We looked for the pressure that brings the lattice parameter b of NiRuGe2 (Pmn2_1) to 5.518 Å (tolerance 0.005 Å), calculating with r2SCAN in GPAW. The settings open to us are limited to 0, 5, 10 and 15 GPa.

Starting at 0 GPa, we obtain 5.588 Å. Pressure usually shortens the lattice parameters, as is well established. With the value too high, the search moves to 10 GPa and obtains 5.529 Å.

Since the last step did not go far enough, we went on to 15 GPa. It gives 5.504 Å. Neither 10 GPa nor 15 GPa gets within the tolerance of the target, although 5.518 Å lies between their results and the two settings are neighbours. The nearer is 10 GPa, giving 5.529 Å. Interpolating linearly gives about 12.2 GPa.